Target: a Fermi velocity of 5.2 ×10⁵ m/s for MoP (WC type), within 0.1 ×10⁵ m/s, reached by adjusting the biaxial strain in the (0001) plane. Method: optB88-vdW, in SIESTA. Within this protocol, a run can be made at each of -2.4, -1.2, 0, +1.2 and +2.4 %, and at no setting outside this list.

The first run, at 0 %, gives 5.9 ×10⁵ m/s.

Since the result is too high and the direction of change is not yet known, a second setting, -1.2 %, is tested. It gives 6.2 ×10⁵ m/s.

From the last two results a linear estimate of +2.8 % follows. The nearest available setting to this is +2.4 %, which gives 5.2 ×10⁵ m/s.

With this the target of 5.2 ×10⁵ m/s is met within the tolerance, and the search is complete.

The table below lists all runs described above, in the order in which they were carried out.

```
strain (%)  mean Fermi velocity (×10⁵ m/s)
0                                      5.9
-1.2                                   6.2
2.4                                    5.2
```